For RuO4 (C2/c), we vary the biaxial strain in the (100) plane until the volume per atom matches 14.9 Å³ to within 0.1 Å³, calculated with r2SCAN+D3(BJ) in VASP. Calculations are available only at -1.5, -0.75, 0, +0.75 and +1.5 %.

Starting from -1.5 %, the calculation gives 14.2 Å³. -0.75 % is chosen next because the value is too low and stretching a crystal usually gives it more volume. This run gives 14.4 Å³. The result moved toward the target without reaching it. A run further on, at 0 %, returns 14.6 Å³. The last step went in the right direction but not far enough, so +0.75 % is next. It gives 14.7 Å³. Linear estimation from the two latest runs gives about +2.25 %. The nearest available setting is +1.5 %, which returns 14.9 Å³. No further adjustment is required, as this result meets the tolerance.